Finding the pressure that gives Li2O (antifluorite) its desired volume per atom

The aim here is to find the pressure at which Li2O (antifluorite) attains a volume per atom of 7.552 Å³, to within 0.040 Å³. The answer comes from calculations with LDA, run in GPAW. Calculations are available only at the following settings: 0, 3, 6 and 9 GPa.

The search begins at 0 GPa, where the result is 7.901 Å³. It is well established that pressure lowers the volume per atom. As the current result was too high, the setting 3 GPa was the sensible next choice, and it returned 7.666 Å³. That moved in the right direction, though not sufficiently. Continuing to 6 GPa yields 7.462 Å³. Between the neighbouring settings 3 GPa and 6 GPa, the results straddle 7.552 Å³, and neither is close enough to count as a success. Of the two, 6 GPa comes nearer, giving 7.462 Å³. A linear estimate places the target at roughly 4.7 GPa.